Screening crystals of space group Pm-3n for a set linear thermal expansion coefficient at 300 K

The task: find, among 11 crystals of space group Pm-3n, a crystal whose linear thermal expansion coefficient at 300 K comes within 0.20 ×10⁻⁶/K of 5.52 ×10⁻⁶/K. UPET computes one candidate after the other with PET-OMAD-S. Earlier work has calculated the bulk modulus for all candidates. The table lists them.

| candidate | bulk modulus (GPa) |
|---|---|
| W3Si | 270.3 |
| V3Au | 195.3 |
| Mo3Si | 247.8 |
| V3Sb | 177.3 |
| Nb3Os | 209.0 |
| Zr3Sn | 95.2 |
| Ti3Hg | 123.9 |
| Cr3Si | 244.4 |
| Zr3Hg | 109.2 |
| Cr3Sn | 213.2 |
| Nb3Ir | 205.8 |

Earlier results for crystals of space group Pm-3n show that those with a higher bulk modulus mostly have a smaller linear thermal expansion coefficient at 300 K. This trend guides the choice of candidates. Ti3Hg goes first, with a linear thermal expansion coefficient at 300 K of 10.00 ×10⁻⁶/K. To bring the value down, we try Mo3Si, with a bulk modulus of 247.8 GPa, which is higher. It returns 5.59 ×10⁻⁶/K. With that, the search finds its crystal and ends.